Which of 15 crystals of space group R3 has a band gap of 2.4 eV, within 0.1 eV? To answer this, I calculated the band gap of one candidate after another with SCAN in VASP. Before these calculations, I relaxed all structures with PBE. The table below gives the known mean atomic mass for every candidate.

```
candidate	mean atomic mass (u)
NaLiTaNbO6	40.0
Co3PdSi4	49.4
LuGa3O6	48.0
Li2ZrMoO6	29.7
Li2HfMoO6	38.4
Li2TiMoO6	25.4
NaLiTa2O6	48.8
AlFe2BiO6	44.4
LaRuBi2O6	75.4
Li2MoSnO6	32.5
ScRuBi2O6	66.0
ScGaIn2O6	44.0
Pd4Si3Ge	72.8
La2RuBiO6	68.4
ScAl2InO6	31.0
```

For crystals of space group R3, earlier calculations show that the band gap mostly falls as the mean atomic mass rises: a higher mean atomic mass usually comes with a smaller band gap. This guided my choice.

The first candidate is Li2ZrMoO6, whose band gap comes out as 2.9 eV. Because this is too high, I picked Li2MoSnO6 next, with a higher mean atomic mass (32.5 u). The calculation yields 2.4 eV. With this result, the crystal meets the target value 2.4 eV, and no further candidates were needed.